Aim: the strain along [0001] under uniaxial stress that brings the transverse strain of MgCd3O4 (P3m1) to 0.469 %, within 0.040 %. Method: PET-OMAD-S in UPET. I can run the calculations only at the following settings: -1, -0.5, +0.5 and +1 %.

I begin with a run at +1 % and obtain -0.421 %.

The last run left the value too low. Given that a crystal that is stretched in one direction usually shrinks across it, the next setting should be +0.5 %. With it I get -0.206 %.

Drawing a straight line through the last two runs puts the target at roughly -1.07 %. I take -1 %, the nearest available, and get 0.442 %.

With this the target is met, and I close the search after three runs.